Among 12 crystals of space group P-3m1, which one has a longitudinal speed of sound of 5.404 km/s, within 0.200 km/s? PBEsol calculations in Quantum ESPRESSO are run for one candidate at a time.

Candidates and their known mean atomic mass:

```
candidate   mean atomic mass (u)
Ti2CN4                        23
BaAl2C2                       43
Ba2SrHg3                     161
Al3Rh2Ru                      65
Ca3Tl2Cd                     107
La2SO2                        68
Li6NCl3                       16
Ca2MgO3                       25
In3Te2S                      105
NaLi2LaSb2                    70
ZnBe2Cu3                      46
Cs3BrCl2                      92
```

For crystals of space group P-3m1, earlier results indicate that the longitudinal speed of sound is mostly lower where the mean atomic mass is higher. The search uses this to decide which candidate to try.

First candidate: BaAl2C2, with 6.845 km/s. Too high. Next is a crystal with a higher mean atomic mass, NaLi2LaSb2 at 70 u. Result: 4.190 km/s. A straight line through the last two results puts the target at a mean atomic mass of about 58 u. Of the candidates left, Al3Rh2Ru comes nearest, with 65 u. It gives 6.870 km/s. This is too high. The next candidate is La2SO2, whose mean atomic mass is higher, at 68 u. It gives 5.526 km/s. This is the crystal searched for. The search ends.